Using GPAW with PBE, we calculate the ionisation energy of 13 films with (110) faces, one at a time, until one reaches 5.455 eV within 0.080 eV. The table below lists the band gap for every candidate, taken from earlier calculations.

```
candidate       crystal structure                     film  band gap (eV)
MgCdO2(110)                P4/mmm                   11.5 Å            0.4
HfReTe2S2(110)               Imm2                   10.5 Å            0.2
SrCa2BiP(110)              P4/mmm                    6.1 Å            0.6
Ba2YTaO6(110)               Fm-3m                   12.0 Å            2.4
Si4SeO7(110)                    –  12 Å, Se at the surface            2.9
PbS(110)                rock salt                    4.2 Å            1.8
Rb2KCl3(110)                    –   8 Å, Rb at the surface            4.1
GaCuSe2(110)                I-42d                   10.1 Å            0.9
SrCO3(110)                   Pnma                    8.4 Å            3.1
Zn2TeSe(110)                    –   9 Å, Se at the surface            1.3
AlAgSe2(110)                I-42d                    8.5 Å            1.7
ScAsO4(110)              I4_1/amd                    9.7 Å            3.2
HfSiTe4(110)               Cmc2_1                   11.4 Å            0.5
```

Earlier results for films with (110) faces show that those with a larger band gap mostly have a higher ionisation energy, which guides our choice among them.

Our first calculation, for GaCuSe2(110), yields 5.163 eV.

The value is too low, and AlAgSe2(110), having a larger band gap of 1.7 eV, is therefore examined. It gives 5.747 eV.

Fitting a straight line to the last two results gives a band gap near 1.3 eV. Running Zn2TeSe(110), at 1.3 eV, yields 5.443 eV.

That matches the target of 5.455 eV, so this is the crystal sought.